### A wanted lattice parameter c for YSc3InN5 (Imm2), reached by changing the pressure

At which pressure does the lattice parameter c of YSc3InN5 (Imm2) come to 15.87 Å? The tolerance is 0.02 Å. Runs are done with PBEsol in Quantum ESPRESSO. The available settings are 0, 5, 10 and 15 GPa. No others can be run.

The first run is at 0 GPa. It gives 16.12 Å.

The result is too high. From physics, pressure usually shortens the lattice parameters. That points to 5 GPa as the next setting. 5 GPa gives 15.99 Å.

By a straight line through the last two results, the target lies near 9.6 GPa. 10 GPa is the closest setting available. It yields 15.87 Å.

Done. 10 GPa, with 15.87 Å. Total: three runs.